**Screening crystals that contain oxygen for a target volume per atom**

Calculations with MACE-MPA-0+D3(BJ) in MACE 0.3.16, done for one candidate at a time, are used to find which of 14 crystals that contain oxygen has a volume per atom of 13.6 Å³, within 0.2 Å³.

Known values of mean atomic mass for all candidates:

<table>
<tr><th>candidate</th><th>structure</th><th>mean atomic mass (u)</th></tr>
<tr><td>Sr3Ti2SnO9</td><td>Cmmm</td><td>41.4</td></tr>
<tr><td>MgGaInO4</td><td>Imma</td><td>39.0</td></tr>
<tr><td>Mg2TiSiO6</td><td>Cm</td><td>22.1</td></tr>
<tr><td>Ca2SiO4</td><td>I4/mmm</td><td>24.6</td></tr>
<tr><td>ZrPbBi2O6</td><td>R3</td><td>81.2</td></tr>
<tr><td>BaCaCu4O4</td><td>I-4m2</td><td>49.6</td></tr>
<tr><td>P2TeO8</td><td>C2/m</td><td>28.9</td></tr>
<tr><td>ScAlIn2O6</td><td>R3</td><td>39.8</td></tr>
<tr><td>K3TaSb2O9</td><td>P-3m1</td><td>45.7</td></tr>
<tr><td>Sc3TaO7</td><td>C222_1</td><td>38.9</td></tr>
<tr><td>ZnCdO2</td><td>Cm</td><td>52.4</td></tr>
<tr><td>YTi2AgO6</td><td>I-42m</td><td>38.9</td></tr>
<tr><td>MgMoH2O5</td><td>P-1</td><td>22.5</td></tr>
<tr><td>LuYO3</td><td>I4/mcm</td><td>62.4</td></tr>
</table>

Guiding the choice is a trend seen in earlier results for crystals that contain oxygen: a higher mean atomic mass mostly goes with a larger volume per atom.

First comes ScAlIn2O6, whose volume per atom comes out as 11.5 Å³. With the value below the target, LuYO3 is tried next for its higher mean atomic mass of 62.4 u. The result is 13.7 Å³. With this crystal found, the search is complete after two runs.